**Search among films that contain boron for a crystal with a given electron affinity**

Candidates from 12 films that contain boron are calculated one by one with PBEsol in VASP until one has an electron affinity of 3.763 eV within 0.060 eV.

Values of band gap for all candidates, taken from earlier calculations, are as follows.

| candidate | crystal structure | film | band gap (eV) |
|---|---|---|---|
| GaAg2BS4(100) | I-4 | 13.7 Å | 0.962 |
| AlBP2(11-20) | P3m1 | 3.5 Å | 1.131 |
| InBP2(11-20) | R3m | 5.4 Å | 0.190 |
| AlBPN(010) | Cm | 6.1 Å | 1.221 |
| AlB2N3(11-20) | P3m1 | 4.1 Å | 0.814 |
| InBAs2(11-20) | P3m1 | 3.8 Å | 0.869 |
| AlGaB2N4(010) | Cm | 5.7 Å | 2.477 |
| BC2N(110) | P222_1 | 10.2 Å | 0.279 |
| Al2GaBSb2As2(010) | Cm | 4.0 Å | 1.337 |
| BAsO4(100) | I-4 | 4.5 Å | 2.743 |
| In2BSb3(100) | Imm2 | 4.2 Å | 0.823 |
| GaBN2(11-20) | P3m1 | 5.7 Å | 1.949 |

Earlier results for films that contain boron show that those with a larger band gap mostly have a smaller electron affinity, which guides the choice.

The search begins with InBP2(11-20), with an electron affinity of 4.102 eV.

The value exceeds the target, so AlB2N3(11-20), with a larger band gap of 0.814 eV, comes next and gives 4.297 eV.

Contrary to the rule of thumb, the result moved away from the target with AlB2N3(11-20). Factors other than the band gap play a role, and we go on. A larger band gap should lower the result, so AlBPN(010) (1.221 eV) is calculated next, giving 3.764 eV.

It is thus the crystal sought, identified after three runs.